A crystal with a given transverse speed of sound among crystals of 5 elements

Search over 10 crystals of 5 elements for a transverse speed of sound of 2.59 km/s within 0.09 km/s. Method: SevenNet-0 in SevenNet, one candidate per run. Already available for all candidates is the mean atomic mass:

| candidate | structure | mean atomic mass (u) |
|---|---|---|
| ZnCdGeSnO6 | R3 | 46.51 |
| NaLiCuW2O8 | P1 | 45.32 |
| ZrHfTiGeO8 | I-4 | 43.18 |
| ScBiSb2Te3Se3 | Pm | 111.72 |
| Ba4Hf2TiNbO12 | I4/mmm | 61.95 |
| MnFe3CoNiPt2 | Amm2 | 91.28 |
| HfTiSiGeO8 | Imm2 | 37.92 |
| Ba2CaNb4PbO12 | I4/mmm | 54.28 |
| Al5InSbAs4P | Cm | 58.51 |
| Mg3Sc2Al3InO12 | Cm | 26.22 |

Earlier results for crystals of 5 elements show that those with a higher mean atomic mass mostly have a lower transverse speed of sound. This guides the choice.

For ZrHfTiGeO8, tried first, the transverse speed of sound comes out at 2.84 km/s.

Above the target, so a higher mean atomic mass is needed: ZnCdGeSnO6, at 46.51 u, gives 2.51 km/s.

So this crystal is the one sought.